Selection of films with (101) faces with a given work function

This section looks for a work function of 4.766 eV, to within 0.100 eV, among 11 films with (101) faces. The work function of each candidate is computed separately with PBEsol in GPAW.

For each candidate, the mean nearest-neighbour distance from earlier calculations is given in the table.

```
candidate      crystal structure    film  mean nearest-neighbour distance (Å)
Al4CuRu(101)              P4/mmm   6.7 Å                               2.4404
Ce2BiO2(101)              I4/mmm   7.6 Å                               2.4255
KFe2As2(101)              I4/mmm   3.6 Å                               2.5127
Cu2GeSe4(101)              I-42m   9.5 Å                               2.3145
CsK(101)                  P4/mmm  11.7 Å                               4.7728
Co2B(101)                 I4/mcm   6.4 Å                               2.0401
MnPt(101)                 P4/mmm   8.9 Å                               2.6241
Fe2B(101)                 I4/mcm   6.4 Å                               2.0561
SrNi2Ge2(101)             I4/mmm   3.8 Å                               2.3910
Al2Cu(101)                I4/mcm   3.7 Å                               2.4692
MnSn2(101)                I4/mcm   4.1 Å                               2.6286
```

The choice is guided by earlier results for films with (101) faces, in which a larger mean nearest-neighbour distance mostly coincides with a smaller work function. Starting with Fe2B(101), the result is 4.431 eV. The value is too low, so we turn to Co2B(101), whose mean nearest-neighbour distance is smaller at 2.0401 Å. Its result is 4.824 eV. With a result inside the tolerance, this is the crystal sought, found after two runs.